## Finding the biaxial strain in the (001) plane that gives YSc2InN4 (P4mm) the wanted maximum zone-centre phonon frequency without LO shift

Calculations with Quantum ESPRESSO at the PBEsol level are employed to determine the biaxial strain in the (001) plane at which the maximum zone-centre phonon frequency without LO shift of YSc2InN4 (P4mm) equals 594.4 cm⁻¹ within 0.7 cm⁻¹. It should be kept in mind that the available settings are limited to -2.25, -1.5, -0.75 and 0 %.

Starting at 0 %, one obtains 606.3 cm⁻¹. A value that is too high at the very end of the range leaves only the settings on one side to be tried, and the search accordingly moved to -1.5 %, where the result was 595.8 cm⁻¹. Moving in the right direction without yet reaching the target, the search proceeds to -2.25 %, where the result is 592.3 cm⁻¹. The search ended without a suitable setting. The target of 594.4 cm⁻¹ lies between the results for -2.25 % and -1.5 %, which are neighbours among the available settings, but neither falls within the tolerance. The closer of the two is -1.5 %, with 595.8 cm⁻¹, and a straight line between the two results reaches the target at about -1.80 %.

For reference, the table below lists every run discussed so far, arranged in the sequence in which it was performed.

| strain (%) | max. phonon at Γ, no LO shift (cm⁻¹) |
|---|---|
| 0 | 606.3 |
| -1.5 | 595.8 |
| -2.25 | 592.3 |